## Tuning the strain normal to the plane of CrMoGe2S2 (P2/m) by biaxial strain in the (001) plane

Using the unnamed code with PBEsol, I looked for the biaxial strain in the (001) plane at which the strain normal to the plane of CrMoGe2S2 (P2/m) came to -2.479 %, allowing a deviation of 0.400 %. I was limited to runs at -3, -1.5, +1.5 and +3 %, so no intermediate settings were tried.

I started at +3 %, which gave -3.557 %.
With the result too low, I used the fact that a crystal that is stretched in a plane usually gets thinner across it to pick the side of the next step. -1.5 % gave 1.537 %.
From a linear estimate based on the last two runs, the target lay at about +2.0 %. I used +1.5 %, the nearest setting available, and got -1.689 %.
No setting hit the target. The results for +1.5 % and +3 %, which are neighbours among the available settings, bracketed -2.479 %, but neither was within the tolerance. The closest was +1.5 % at -1.689 %, and a straight line between the two results reaches the target at about +2.1 %.